The question is which of 11 crystals that contain nitrogen has a minimum direct gap of 1.49 eV, within 0.10 eV. It is answered by calculating the minimum direct gap of the candidates one by one, with MGGAC in VASP 6.6.1. A different method, HSE06, had been used to relax the crystal structures before these calculations were made. The mean atomic mass of each candidate is already known and is listed in the following table.

```
candidate         mean atomic mass (u)
Sc3GaInN5 (Imm2)                  38.9
SrN6 (Fddd)                       24.5
YSc2InN4 (P4mm)                   43.7
Cu3N (ReO3 type)                  51.2
Lu3Si5N9O (Pbcm)                  44.9
ScAlN2 (P4/mmm)                   25.0
YSc3InN5 (Imm2)                   40.9
Sc2GaInN4 (P4mm)                  41.3
Sc2AlInN4 (P4mm)                  36.0
LaSc3InN5 (Imm2)                  45.9
Al3Si5N9O (Pbcm)                  20.2
```

For crystals that contain nitrogen, the mean atomic mass and the minimum direct gap have mostly moved in opposite directions in earlier results: a higher mean atomic mass went with a smaller minimum direct gap. The next candidate is chosen on this basis. The search is started with Al3Si5N9O. Its minimum direct gap comes out as 2.63 eV. A higher mean atomic mass should bring the value down, so ScAlN2 is chosen, with 25.0 u. Its result is 1.42 eV. The target, 1.49 eV, is met within the tolerance, so the search ends with this crystal after two runs.